# The transverse speed of sound of crystals of four elements and the search for a target value

The question is which of 12 crystals of four elements has a transverse speed of sound within 0.100 km/s of 2.609 km/s. Calculations with SevenNet-0 in SevenNet are made for one candidate after another. The candidates and their known mean atomic masses are listed below.

```
candidate           mean atomic mass (u)
HfSiGe2O8 (Pmmm)                   39.99
Ca2IrSnO6 (P4/mmm)                 48.71
YGaIn2O6 (R3)                      48.43
AlMo4P2C (P-3m1)                   60.59
TaNbWP3 (Amm2)                     91.77
AlGaAuSb3 (Imm2)                  109.83
LuAg2RuO4 (C2/m)                   69.47
Zn2AlIn3O8 (R-3m)                  45.01
BaNaNb2O6 (P4/mmm)                 44.21
AlGaInSb3 (P1)                     96.13
MgZnAl4O8 (F-43m)                  23.26
Na3TiCo2O6 (C2/m)                  27.56
```

Earlier results for crystals of four elements point to a relation between mean atomic mass and transverse speed of sound. A higher mean atomic mass mostly comes with a lower transverse speed of sound. The search is guided by this relation.

1. The first candidate is Zn2AlIn3O8. Its transverse speed of sound comes out as 3.037 km/s.
2. Since the result lies above the target, a crystal with a higher mean atomic mass is taken next: Ca2IrSnO6, at 48.71 u, which gives 2.867 km/s.
3. The result is above the target. The next candidate, AlMo4P2C, has a higher mean atomic mass of 60.59 u and gives 2.620 km/s.

This value is within the tolerance. The search thus ends after three runs with this crystal.